The target is an electron affinity of 3.132 eV, with a tolerance of 0.080 eV. We compute candidates from 16 films with (110) faces one after the other, using HSE06@PBE in GPAW 26.7.0. Before these calculations, we relax the crystal structures with PBEsol. The table below lists the band gap of each candidate from earlier calculations.

| candidate | crystal structure | film | band gap (eV) |
|---|---|---|---|
| Si2N2O(110) | Cmc2_1 | 9.4 Å | 5.2 |
| Sn2IF3(110) | Cmcm | 8.1 Å | 3.5 |
| K2HgO2(110) | I4/mmm | 8.3 Å | 3.8 |
| In5Bi2Sb3(110) | – | 12 Å, Bi at the surface | 1.0 |
| GaAlN2(110) | P4/mmm | 10.4 Å | 1.8 |
| Pb2SeS(110) | P4/mmm | 9.0 Å | 1.0 |
| SiGe2Sn(110) | I-42d | 10.3 Å, H-capped | 1.5 |
| KNaSe(110) | half-Heusler | 5.2 Å | 2.8 |
| ZnS(110) | zinc blende | 5.7 Å | 3.4 |
| LiF(110) | rock salt | 9.9 Å | 8.1 |
| LuNbO4(110) | I4_1/amd | 5.0 Å | 5.5 |
| CdTe(110) | – | 14 Å, Te at the surface | 2.0 |
| SiSn(110) | zinc blende | 6.4 Å, H-capped | 2.0 |
| ZrHfO4(110) | I4_1/a | 5.4 Å | 4.8 |
| Be3Te2S(110) | – | 12 Å, S at the surface | 2.3 |
| LiI(110) | rock salt | 8.4 Å | 4.6 |

Among films with (110) faces, a larger band gap has mostly gone together with a smaller electron affinity in earlier results, and the search makes use of this.

The search opens with Sn2IF3(110). Its electron affinity is 2.468 eV. Too low. Next comes CdTe(110), with a smaller band gap of 2.0 eV. We obtain 3.672 eV. Drawing a straight line through the last two results, we expect the target at a band gap of about 2.7 eV. The nearest candidate left is KNaSe(110) (2.8 eV), which yields 1.550 eV. The last two results define a line that meets the target at a band gap of roughly 2.2 eV. We choose Be3Te2S(110), with 2.3 eV, and get 3.170 eV. The value meets the target of 3.132 eV within the tolerance, so this crystal is the one we want.